# Finding the pressure that gives LiBr (rock salt) a target transverse speed of sound

We want the pressure at which LiBr (rock salt) has a transverse speed of sound of 3.07 km/s, give or take 0.04 km/s. The runs below use PBEsol in Quantum ESPRESSO 7.5. The settings available are 0, 5, 10 and 15 GPa. No other values can be run.

Starting at 0 GPa, the run gives 2.29 km/s. Since the opening run sat at an extreme of the available settings and fell short, there is only one direction left to go. The next choice is therefore 10 GPa, which gives 2.90 km/s.

The linear estimate through the last two runs is about 12.8 GPa. Running the nearest setting, 15 GPa, gives 3.09 km/s. That is within the tolerance, so the search stops here.

Below is a summary of every calculation mentioned above, listed in the order it was done.

\begin{tabular}{lr}
\hline
pressure (GPa) & transverse speed of sound (km/s) \\
\hline
0 & 2.29 \\
10 & 2.90 \\
15 & 3.09 \\
\hline
\end{tabular}